Let us find the strain along the line at right angles to a shortest lattice vector under uniaxial stress at which MoTeSe (single layer) reaches an electron affinity of 3.80 eV, to within 0.01 eV. We try settings one at a time, calculating each with VASP 6.6.1 at the PBE level. The available settings are limited to -1.2, 0, +1.2 and +2.4 %.

Our first try is at +2.4 %, and it comes out at 3.98 eV. We began at one end of the range and got a value above the target. The search can only continue in one direction now. Trying +1.2 % gives 3.92 eV. A straight line through the last two runs reaches the target at about −1.2 %. The nearest available setting is −1.2 %, and it gives 3.80 eV. We are within the tolerance now, and the search stops.